### Searching films with (010) faces for a target electron affinity

The electron affinity should be 3.78 eV, within 0.03 eV. Candidates: 8 films with (010) faces, calculated in turn with HSE06@PBE in GPAW 26.7.0. The calculations used structures previously relaxed with PBE. Earlier calculations give the band gap of each candidate:

| candidate | crystal structure | film | band gap (eV) |
|---|---|---|---|
| Si2Sn(010) | Imm2 | 12.4 Å, H-capped | 1.171 |
| Ga3AlAs4(010) | Cm | 8.2 Å | 1.712 |
| ZrHfO4(010) | Pc | 15.2 Å | 5.178 |
| LaBO3(010) | P2_1/m | 5.1 Å | 5.879 |
| Zn3Be3Se2S4(010) | Cm | 5.6 Å | 3.337 |
| BiSb3Te5Se(010) | Cm | 4.3 Å | 2.134 |
| Zn2SeS(010) | Pmc2_1 | 13.7 Å | 2.639 |
| Ta2O5(010) | Pmmn | 19.7 Å | 2.899 |

The choice of candidates follows a trend seen earlier for films with (010) faces. Those with a larger band gap mostly have a smaller electron affinity. First candidate: ZrHfO4(010), electron affinity 3.02 eV. Too low, so a crystal with a smaller band gap is next: Zn3Be3Se2S4(010) (band gap 3.337 eV). It gives 3.58 eV. A straight line through the last two results puts the target at a band gap of about 2.680 eV. Nearest remaining: Zn2SeS(010) (2.639 eV), which gives 3.77 eV. This crystal is the one that was looked for, and the search ends.